Finding the biaxial strain in the (010) plane at which NaLi2Sc3N3Cl3 (Cm) has a desired minimum direct gap

This study addressed the biaxial strain in the (010) plane required for a minimum direct gap of 3.519 eV in NaLi2Sc3N3Cl3 (Cm), within 0.003 eV. The minimum direct gap was calculated with PBEsol using the unnamed code. Only the settings -1.2, 0, +1.2 and +2.4 % were available for the calculations.

We started at +1.2 % and obtained 3.486 eV. The first value was too low. To find the direction of change, a run at 0 % was added, yielding 3.519 eV. The result was accordingly accepted as matching the target of 3.519 eV, and the search was stopped.